## A target transverse speed of sound and where to find it among crystals that contain nitrogen

Among 15 crystals that contain nitrogen, one is sought whose transverse speed of sound is 5.12 km/s within 0.08 km/s. Calculations with SevenNet-l3i5 in SevenNet are run on one candidate after another.

We have the volume per atom for all candidates from earlier calculations. They are listed here.

```
candidate         volume per atom (Å³)
ThN (rock salt)                 17.326
Hf3NbN4 (Pm-3m)                 11.488
Hf4Al2CN (P-3m1)                16.468
WMoN2 (Pmm2)                    10.389
YN (rock salt)                  14.895
ScIn3N4 (P3m1)                  15.681
Zr2NbCN2 (Imm2)                 12.116
TaPbNO2 (P4/mmm)                13.585
ZrHfCN (P3m1)                   12.599
Zr2HfTiN2 (Pm)                  15.221
Ti2VCN2 (I4mm)                   9.517
Mg3Zn3W2N8 (Pm)                 12.990
AlIn3N4 (Pm)                    14.597
Hf2TiC2N (P-3m1)                11.627
HfGeN2O (Cm)                    16.039
```

In earlier results for crystals that contain nitrogen, the transverse speed of sound was mostly lower where the volume per atom was larger. This helps decide which candidate to try.

We start with Hf4Al2CN and get 2.49 km/s. The value falls short, so we pick WMoN2, with a smaller volume per atom of 10.389 Å³. Its result is 2.62 km/s. Since the result is too low, we turn to Ti2VCN2, which has a smaller volume per atom (9.517 Å³). It gives 5.13 km/s. That matches 5.12 km/s within the tolerance, so this is our crystal.